## A crystal with the wanted density of states near the Fermi level among films with (010) faces

Question: which of 9 films with (010) faces has a density of states near the Fermi level of 0.6 states/eV per atom, within 0.1 states/eV per atom? The density of states near the Fermi level is calculated for one candidate at a time, with r2SCAN in the unnamed plane-wave code.

The table below gives the mean nearest-neighbour distance of the candidates as found in earlier calculations.

| candidate | crystal structure | film | mean nearest-neighbour distance (Å) |
|---|---|---|---|
| TiAl5Ru6(010) | Cmmm | 6.3 Å | 2.5650 |
| TiNbSiGe(010) | Cm | 9.1 Å | 2.5639 |
| Hf2TiC3(010) | Cmmm | 20.3 Å | 2.2273 |
| TiSi(010) | Cmmm | 12.3 Å | 2.6395 |
| Ni2SiGe(010) | Pmc2_1 | 17.2 Å | 2.2818 |
| NbMo(010) | Cmmm | 9.1 Å | 2.7117 |
| Ti3CoPd2Ge3(010) | Amm2 | 22.9 Å | 2.4833 |
| Ta6CN5(010) | Amm2 | 13.7 Å | 2.0417 |
| PtGe(010) | Pnma | 9.2 Å | 2.4642 |

Guide for the choice: in earlier results for films with (010) faces, mean nearest-neighbour distance and density of states near the Fermi level mostly rise together. First candidate: Ni2SiGe(010), with a density of states near the Fermi level of 0.4 states/eV per atom. The result is below target. Next comes PtGe(010), whose mean nearest-neighbour distance is larger at 2.4642 Å, and it gives 0.4 states/eV per atom. The result lies below the target. The next candidate therefore has a larger mean nearest-neighbour distance: TiSi(010), at 2.6395 Å, which gives 0.6 states/eV per atom. That matches. Search done after three runs.